At which biaxial strain in the (0001) plane does the band gap of Si3N4 (P31c) reach 7.701 eV, within 0.030 eV? Calculations with GLLB-SC in GPAW answer this. Each crystal structure had been relaxed with PBEsol beforehand. Calculations are available only at the following settings: -2.25, -1.5, -0.75 and 0 %.

Starting at −1.5 %, the run gives 7.883 eV. The result exceeds the target. A second run at −0.75 %, needed to find the direction, yields 7.693 eV. Here the result meets the tolerance, and the search ends.